It is to be determined at which pressure the elastic constant C11 of TlBiS2 (R-3m) reaches 98 GPa, within 2 GPa. This is answered by calculations with PBEsol in VASP. The available settings are limited to 0, 2, 4 and 6 GPa, and no runs are possible at other values.

The search is started at 0 GPa, where 87 GPa is found. With the first run made at a limit of the range and its value too low, settings on only one side are left for consideration. 2 GPa is selected next. The result is 98 GPa. This is within the tolerance around the target of 98 GPa, and the search is ended after two runs.